The goal is a substitution energy of -2.8 eV, within 0.1 eV. There are 15 oxygen-doped crystals that contain nitrogen to choose from, and each is calculated with PBE in VASP only when needed. Known from earlier calculations, the distance to the site's neighbours of each candidate is given in the following table.

```
candidate  crystal structure                     defect  mean distance to neighbours (Å)
Zr2CN                 P4/mmm  O-doped, cell of 32 atoms                             2.40
ZrMoN2                 P-6m2  O-doped, cell of 36 atoms                             2.42
Si2GeN4                   Pm  O-doped, cell of 28 atoms                             1.87
HfMoCN                  P3m1  O-doped, cell of 36 atoms                             2.29
HfTi2N3                P-3m1  O-doped, cell of 24 atoms                             2.27
Ta2NbN3                P-6m2  O-doped, cell of 24 atoms                             2.26
Hf4CN3                 Pm-3m  O-doped, cell of 32 atoms                             2.36
ZrN                NiAs type  O-doped, cell of 36 atoms                             2.34
Ti2NCl                 P-6m2  O-doped, cell of 36 atoms                             2.21
AlW2N               P6_3/mmc  O-doped, cell of 32 atoms                             2.25
Nb4N3                 I4/mmm  O-doped, cell of 35 atoms                             2.27
B6PN5                     Cm  O-doped, cell of 36 atoms                             1.79
InN              zinc blende  O-doped, cell of 32 atoms                             2.26
Hf5C2N3                 C2/m  O-doped, cell of 30 atoms                             2.36
Sr2NCl                  R-3m  O-doped, cell of 28 atoms                             2.66
```

In earlier results for oxygen-doped crystals that contain nitrogen, crystals with a larger distance to the site's neighbours mostly show a lower substitution energy. That is the rule used here to select candidates. First, O-doped HfTi2N3 is calculated, giving -1.4 eV. With the value above the target, O-doped ZrMoN2 is chosen for its larger distance to the site's neighbours of 2.42 Å. It yields -1.5 eV. That is too high, so the next candidate should have a larger distance to the site's neighbours: O-doped Sr2NCl, with 2.66 Å. It gives -2.9 eV. This crystal matches the target of -2.8 eV within the tolerance, so it is the one we were looking for.